We look for the share of N replaced by C that brings the density of TiMo3N4 (P-6m2) to 8.166 g/cm³, with a tolerance of 0.030 g/cm³. Each run uses PBEsol in the unnamed code. For this task, you pick your runs from 0, 25, 50, 75 and 100 % and from nothing else.

Run one uses 50 % and returns 8.059 g/cm³. That is too low, and one run does not show which way to go, so the second run uses 0 %. It gives 8.373 g/cm³.

A straight line through the last two runs reaches the target at about 33 %. The nearest available setting is 25 %, which gives 8.181 g/cm³. With this result the search is complete.